At what strain along [110] under uniaxial stress does the uniaxial stress of InP (zinc blende) reach -2.218 GPa, within 0.200 GPa? Calculations with PBE in VASP 6.6.1 answer this. Calculations can be done for -2.4, -1.2, +1.2 and +2.4 % and for no other setting.

The first setting tried is +2.4 %. It yields 1.919 GPa.

The result is too high, and more stretching needs more tensile stress. So +1.2 % is the next setting. It yields 0.982 GPa.

By a linear estimate, the target lies at about -2.9 %. The closest available setting is -2.4 %, and it gives -2.106 GPa.

So -2.4 % is the answer. It gives -2.106 GPa, within tolerance.